## A search over biaxial strain in the (0001) plane for a target density of states near the Fermi level in CoNiO2 (R-3m)

Aim of this experiment: find the biaxial strain in the (0001) plane that brings the density of states near the Fermi level of CoNiO2 (R-3m) to 0.458 states/eV per atom (tolerance 0.008 states/eV per atom). Method: PBEsol, as implemented in SIESTA. The runs can only be carried out at the following settings: -3.6, -2.4, -1.2 and 0 %.

Run 1 is made at -2.4 %. Result: 0.496 states/eV per atom. Too high. To learn the direction, we make a second run at 0 %, which yields 0.611 states/eV per atom. The last two runs, joined by a straight line, point to roughly -3.2 %. At -3.6 %, the nearest setting available, the result is 0.453 states/eV per atom. That meets the target of 0.458 states/eV per atom: at -3.6 % the result is 0.453 states/eV per atom. The search took three runs.